# Density of Ba2SeS (P4/mmm) as a function of biaxial strain in the (001) plane

The biaxial strain in the (001) plane is varied until the density of Ba2SeS (P4/mmm) equals 4.703 g/cm³ to within 0.020 g/cm³. Each run is a calculation with PBEsol in Quantum ESPRESSO. Calculations are available only at the following settings: 0, +1.2, +2.4 and +3.6 %.

An initial calculation at +1.2 % yields 4.668 g/cm³. The present value is too low. As stretching a crystal usually lowers its density, the appropriate next setting is 0 %. The calculation at this setting gives 4.763 g/cm³. For the neighbouring settings 0 % and +1.2 %, the calculated values enclose the target of 4.703 g/cm³. Neither is within the tolerance, so the search closes without a result. The closest value, 4.668 g/cm³, belongs to +1.2 %, and a linear estimate places the target near +0.8 %.